Finding the biaxial strain in the (010) plane that gives Mg3ZnO4 (Pmm2) a set strain normal to the plane

Which biaxial strain in the (010) plane gives Mg3ZnO4 (Pmm2) a strain normal to the plane of 0.6 %, within 0.1 %? Each run is a PBEsol calculation in VASP. The available settings are -1.5, -0.75, +0.75 and +1.5 %, and no runs can be made at other values.

First run at +1.5 %: −1.1 %. The last result is too low, and a crystal that is stretched in a plane usually gets thinner across it. The next run therefore uses −0.75 % and gives 0.6 %. That lies close enough to the target of 0.6 %, and the search stops here after two runs.